Suppose we need the lattice parameter a of AlGa2In3N6 (Cm) to be 12.3480 Å, within 0.0100 Å. Calculations with rev-vdW-DF2 in CP2K tell us which pressure achieves this. Calculations are available only at the following settings: 0, 4, 8 and 12 GPa.

A first calculation at 0 GPa yields 12.4551 Å. With the result too high, we can rely on a simple physical fact: pressure usually shortens the lattice parameters. The setting that this suggests next is 8 GPa, and it gives 12.2448 Å. From a linear estimate based on the last two runs, the target should be reached near 4.1 GPa. The closest setting we can use is 4 GPa, and it yields 12.3436 Å. Since this agrees with 12.3480 Å within the tolerance, the search is complete after three runs.